### Choice of the strain along [0001] under uniaxial stress for a wanted effective hole mass in Ce2HfO6 (P-3m1)

The strain along [0001] under uniaxial stress is sought at which the effective hole mass of Ce2HfO6 (P-3m1) reaches 1.802 mₑ, within 0.007 mₑ. This is answered by calculations with PBEsol in GPAW. Available settings: -3, -2, -1 and 0 %. No other settings can be run.

The search is started at 0 %. The result is 1.842 mₑ. Too high a value was returned by the first run. That run had been made at an extreme setting. For this reason the remaining candidates all lie on one side, and −2 % is taken next. The result is 1.750 mₑ. The last two runs are joined by a straight line. It meets the target at about −0.9 %. At −1 %, the nearest setting, 1.801 mₑ is found. This is within the tolerance, and the search ends.